Setting the volume per atom of Zr3Hf3Al6C10 (P3m1) by adjusting the biaxial strain in the (11-20) plane

The question is at which biaxial strain in the (11-20) plane the volume per atom of Zr3Hf3Al6C10 (P3m1) reaches 11.991 Å³, within 0.040 Å³. I answered it with calculations using r2SCAN in VASP. The available runs are at 0, +1.5, +3 and +4.5 %, and computing at any other setting was not possible.

The first run, at +3 %, gives 12.573 Å³.

Here the physics helps: stretching a crystal usually gives it more volume. With the current value too high, the search moves to 0 %, giving 12.003 Å³. Close enough: the result is within tolerance, and two runs were needed in total.